Determination of the pressure at which SrO (rock salt) attains a specified Grüneisen parameter

At what pressure does the Grüneisen parameter of SrO (rock salt) reach 1.346, within 0.020? Calculations with PBEsol in VASP 6.6.1 are used to answer this. The settings open to calculation are restricted to 0, 3, 6, 9 and 12 GPa.

The initial run is made at 6 GPa and gives 1.419. The value exceeds the target. As one run does not reveal the direction, 0 GPa is tried next, giving 1.639. The straight line through the two most recent results meets the target at about 8.0 GPa. The nearest possible setting is 9 GPa, and it gives 1.339. That result lies within the tolerance, and the search is complete.

The following table gives every run, in the sequence in which it was performed.

| pressure (GPa) | Grüneisen parameter at 300 K |
|---|---|
| 6 | 1.419 |
| 0 | 1.639 |
| 9 | 1.339 |